**Finding the biaxial strain in the (001) plane that gives Fe3CoNiPt (P4mm) the wanted strain normal to the plane**

The task is to determine the biaxial strain in the (001) plane that brings the strain normal to the plane of Fe3CoNiPt (P4mm) to 1.1 % ± 0.1 %, by calculations with SevenNet-l3i5 in SevenNet. Runs can be performed at -1, -0.5, +0.5 and +1 % and at no other settings.

At +0.5 %, the starting point, the result is −0.6 %. It is established that a crystal that is stretched in a plane usually gets thinner across it. With the value so far too low, the search continues at −1 %. The result is 1.1 %. This meets the tolerance. The search is complete.